Which of 9 crystals of space group Amm2 has a density of 8.32 g/cm³, within 0.20 g/cm³? We calculate the density one candidate at a time with AM05 in SIESTA. The mean atomic mass is known beforehand for every candidate, as the table shows.

```json
[
  {"candidate": "La2AuPt", "mean atomic mass (u)": 167.47},
  {"candidate": "BaHf2PbO6", "mean atomic mass (u)": 79.75},
  {"candidate": "Zn2Pb6Te5Se3", "mean atomic mass (u)": 140.55},
  {"candidate": "Sr2ZrHfO6", "mean atomic mass (u)": 54.09},
  {"candidate": "SnPbSbCl", "mean atomic mass (u)": 120.78},
  {"candidate": "SrTiO3", "mean atomic mass (u)": 36.70},
  {"candidate": "ZrHf3N2", "mean atomic mass (u)": 109.12},
  {"candidate": "KNbO3", "mean atomic mass (u)": 36.00},
  {"candidate": "Cd3PbSe4", "mean atomic mass (u)": 107.54}
]
```

We let earlier results guide the choice: for crystals of space group Amm2, the density is mostly higher where the mean atomic mass is higher.

We start with SrTiO3, which gives 5.12 g/cm³. That is too low, so we take a crystal with a higher mean atomic mass: Cd3PbSe4, with 107.54 u. It gives 5.69 g/cm³. We need a higher mean atomic mass and take La2AuPt, with 167.47 u. It returns 10.92 g/cm³. A linear estimate from the last two results suggests a mean atomic mass of roughly 137.68 u. The closest remaining candidate is Zn2Pb6Te5Se3 (140.55 u), which yields 7.70 g/cm³. The search uses four runs in total. Its results and its guiding rule narrow the mean atomic mass down to the range between 140.55 u and 167.47 u. The list of untried candidates contains nothing in that range, so we end the search with Zn2Pb6Te5Se3 as the closest case, at 7.70 g/cm³.